Control of minimum direct gap in HfSi2SnO8 (P2) by biaxial strain in the (010) plane

For HfSi2SnO8 (P2), the biaxial strain in the (010) plane is varied until the calculated minimum direct gap equals 5.77 eV within 0.01 eV. All runs use PBE0@PBE in GPAW 26.7.0. The geometries were taken from an earlier relaxation with PBE. Calculations are available only at the following settings: -1, 0, +1 and +2 %.

At 0 %, the initial run gives 5.85 eV. Since the result exceeds the target and the direction is not yet known, a further run is made at +2 %, giving 5.67 eV.

Drawing a straight line through the two most recent results gives an estimate of about +0.9 %. At +1 %, the nearest setting available, the value is 5.77 eV. The result is close enough to the target, and the search stops after three runs.